**Identifying a crystal with a target band gap among crystals of space group I-4m2**

Which of 11 crystals of space group I-4m2 has a band gap of 0.94 eV, within 0.07 eV? We calculated the band gap with PBE in CP2K, one candidate at a time.

For each candidate, the formation energy is already available from earlier calculations and is given in the table below.

```
candidate   formation energy (eV/atom)
Ga5SbAs2P2                      −0.317
Al2GaN3                         −1.119
Al3SbAs2                        −0.369
Hg3Te2S                         −0.140
La3Ge2N3O4                      −1.689
In3SbN2                          0.247
ZrTi2GeO8                       −2.504
In3Sb2As                        −0.159
Si6PbC7                          0.073
NbBiO4                          −1.941
Al8Sb4AsP3                      −0.346
```

The choice of candidates was guided by earlier results for crystals of space group I-4m2, in which a higher formation energy mostly goes with a smaller band gap. The search started with In3Sb2As, whose band gap comes out as 0.00 eV. The value lies below the target. The next candidate, La3Ge2N3O4, has a lower formation energy of −1.689 eV/atom and gives 0.23 eV. Since the result is too low, ZrTi2GeO8, whose formation energy is lower at −2.504 eV/atom, was calculated next, giving 1.78 eV. Linear estimation from the two most recent results points to a formation energy of about −2.062 eV/atom. Among the remaining crystals, NbBiO4, with −1.941 eV/atom, is closest and gave 0.92 eV. As this value matches the target within the tolerance, the search ends with this crystal, after four runs in total.